Objective: find the biaxial strain in the (0001) plane at which the strain normal to the plane of Li4NCl (R-3m) reaches 0.25 % within 0.05 %. Each run is an LDA calculation in GPAW 26.7.0. Runs are available only at the following settings: -1, -0.5, +0.5 and +1 %.

First run: setting +0.5 %, result -0.24 %. As a crystal that is stretched in a plane usually gets thinner across it, a value that is too low indicates on which side to continue. The next run uses -1 % and yields 0.47 %. Assuming a linear dependence between the last two runs gives -0.54 %. The closest setting available, -0.5 %, yields 0.23 %. The search is terminated: the tolerance is satisfied after three runs.

The table records each run in the sequence in which it was performed.

| strain (%) | normal strain (%) |
|---|---|
| 0.5 | -0.24 |
| -1 | 0.47 |
| -0.5 | 0.23 |